## Finding the pressure that gives BaSrTiSnO6 (Pmmm) a target volume per atom

The task was to determine at which pressure BaSrTiSnO6 (Pmmm) has a volume per atom of 13.028 Å³ to within 0.030 Å³. I answered it with PBE runs in VASP. Only the settings 0, 2.5, 5 and 7.5 GPa are open to me for calculations.

The first run, at 0 GPa, gave 13.426 Å³. So far the result is too high. It is known that pressure lowers the volume per atom. On that basis I continued with 2.5 GPa, which gave 13.214 Å³.

From a straight line through the last two runs I expected the target near 4.7 GPa. The run at 5 GPa, the nearest setting, gave 13.019 Å³. The result lies within the tolerance of the target, so no further runs are needed.